Among 13 crystals that contain manganese, I searched for one with a net spin moment per atom of 0.98 μB, to within 0.04 μB, calculating candidates one by one with PBE+U in VASP 6.6.1. The volume per atom of each candidate is known from earlier calculations:

| candidate | volume per atom (Å³) |
|---|---|
| Na2MnGeO4 (Pc) | 14.5 |
| LiMn2O4 (Imma) | 10.6 |
| Ba2Lu2Mn4O11 (Cmmm) | 12.5 |
| Ba3Mn2RuO9 (Cm) | 14.1 |
| K2MnFeF8 (P2_1/c) | 15.0 |
| Mn2GaInO5 (P6_3/mmc) | 13.0 |
| MnZnGeO4 (Pnma) | 12.2 |
| KTiMnF7 (Cmcm) | 14.2 |
| MnSnF4 (C2/c) | 17.9 |
| Mn2CrIn3O9 (Cmcm) | 12.3 |
| CsNaMnO3 (Cmcm) | 15.8 |
| NaLiMn2O4 (Imma) | 10.2 |
| MnI2O6 (P2_1) | 16.6 |

I rely on a trend seen in earlier results for crystals that contain manganese: those with a larger volume per atom mostly have a smaller net spin moment per atom.

My first calculation is for MnI2O6. The result is 0.00 μB.

Too low, so I move to a smaller volume per atom and pick LiMn2O4 (10.6 Å³). The result is 1.00 μB.

I stopped here, since this crystal fits the target of 0.98 μB.